This record covers a search among 12 films that contain mercury for an ionisation energy of 5.721 eV within 0.040 eV. The ionisation energy of each candidate was calculated individually, using PBEsol in the unnamed code. Previously calculated band gaps of the candidates are listed below.

```
candidate           crystal structure    film  band gap (eV)
CdHgS2(100)                    Pna2_1  10.8 Å          0.925
CdHg2Se2S(100)                 Cmc2_1  12.8 Å          0.762
Zn2Cd2HgS5(11-20)                 R3m   6.0 Å          1.889
ZnHgS2(10-10)                  P6_3mc   3.4 Å          1.353
KHgAs(11-20)                 P6_3/mmc   9.0 Å          0.794
Mg2Cd2HgTeSe4(100)                 C2   9.7 Å          1.109
Ag2HgSiTe4(100)                 I-42m  15.7 Å          0.675
HgSO4(100)                     Pmn2_1   9.8 Å          1.457
Hg5Te2Se2S(11-20)                 R3m   4.4 Å          1.192
ZnHgSeS(11-20)                    R3m  16.3 Å          0.763
ZnCd2HgO4(11-20)                 P3m1   5.2 Å          1.009
CdHg4Te4Se(11-20)                 R3m   6.8 Å          0.820
```

Among films that contain mercury, earlier data showed band gap and ionisation energy mostly rising together: a larger band gap usually meant a higher ionisation energy. Candidates were picked accordingly.

A first calculation for ZnHgSeS(11-20) returned 5.608 eV.

Since the value fell short of the target, KHgAs(11-20) was chosen for its larger band gap of 0.794 eV. The result was 3.887 eV.

The rule of thumb failed for KHgAs(11-20), whose result moved further from the target. The band gap was clearly not the only influence, and the search proceeded. With the result too low, the search moved to a larger band gap: HgSO4(100) (1.457 eV), which gave 7.588 eV.

A straight-line estimate through the two latest results pointed to a band gap near 1.123 eV. Among the candidates left, Mg2Cd2HgTeSe4(100) (1.109 eV) was closest. Its result was 5.857 eV.

By linear estimate, the target corresponded to a band gap of about 1.082 eV. ZnCd2HgO4(11-20) was the closest remaining match at 1.009 eV and gave 5.700 eV.

This crystal satisfied the criterion, and the search was closed.